### Adjusting strain along [100] under uniaxial stress to reach a target maximum zone-centre phonon frequency without LO shift in Sr2MgMoO6 (I4/m)

The question is at which strain along [100] under uniaxial stress the maximum zone-centre phonon frequency without LO shift of Sr2MgMoO6 (I4/m) reaches 781 cm⁻¹, within 1 cm⁻¹. Calculations with PET-OMat-S in UPET are used to answer it. No settings other than -2.4, -1.2, 0, +1.2 and +2.4 % could be computed in this series.

The first run, at 0 %, gave 775 cm⁻¹. The value falls short of the target, and one run alone does not indicate the direction. A second run at −2.4 % gave 782 cm⁻¹. The result agrees with the target of 781 cm⁻¹ within the tolerance, so no further runs are needed. The search took two runs. For a result of exactly 781 cm⁻¹, interpolation between the runs indicates about −2.06 %.